Finding the pressure that gives Na2Cd3Te4 (P-43m) a chosen minimum direct gap

At which pressure does the minimum direct gap of Na2Cd3Te4 (P-43m) come to 0.970 eV, within 0.008 eV? We determine this with PBEsol in FLEUR MaX-R8.1. Calculations are possible at 0, 0.5, 1 and 1.5 GPa and at no intermediate or further settings.

The search begins at 0 GPa, where the result is 0.908 eV. A first result below the target at the outermost setting leaves only one direction open. The search therefore turns to 1 GPa and finds 0.985 eV. With the target between the values at 0 GPa and 1 GPa, we choose 0.5 GPa in between and get 0.947 eV. Neither 0.5 GPa nor 1 GPa gives a result within the tolerance, although the target of 0.970 eV lies between them and no setting exists in between. The nearest result belongs to 1 GPa, with 0.985 eV, and a straight line through both results meets the target at approximately 0.80 GPa.